Screening oxygen vacancies by defect formation energy

Of 9 oxygen vacancies, we looked for one with a defect formation energy of 5.791 eV to within 0.200 eV, calculating the defect formation energy with WC in SIESTA 5.4.2 for one candidate at a time.

Values of outward shift of the neighbours for all candidates were already available from earlier calculations:

```
candidate,crystal structure,defect,mean outward shift of neighbours (Å)
SrCaC2O6,Pmc2_1,"O vacancy (site 1 of 4), cell of 39 atoms",-0.39
Ti3PbO8,Cmmm,"O vacancy (next to 1 O, 1 Pb and 2 Ti), cell of 23 atoms",-0.18
SiSn3O8,Cmmm,"O vacancy (next to 3 Sn), cell of 23 atoms",-0.12
TiSiO4,Pnc2,"O vacancy (next to 1 Si and 2 Ti), cell of 23 atoms",-0.05
Hf3GeO8,P-43m,"O vacancy (4-fold site), cell of 23 atoms",-0.35
MgZn2O3,C2/m,"O vacancy (site 2 of 4), cell of 23 atoms",-0.05
InGaZnO4,R3m,"O vacancy (next to 3 In and 1 Zn), cell of 27 atoms",-0.10
LaNbO4,I4_1/a,"O vacancy, cell of 23 atoms",-0.08
AlGa2InO6,Cm,"O vacancy (next to 1 Ga and 2 In), cell of 29 atoms",-0.17
```

Earlier results for oxygen vacancies showed that those with a larger outward shift of the neighbours mostly had a higher defect formation energy, and this guided the choice.

1. First, the O vacancy in Ti3PbO8 was calculated and gave 0.966 eV.
2. The result was below the target, so the O vacancy in TiSiO4 came next, at a larger outward shift of the neighbours of -0.05 Å. It gave 5.901 eV.

With this result the crystal was identified, and the search was complete.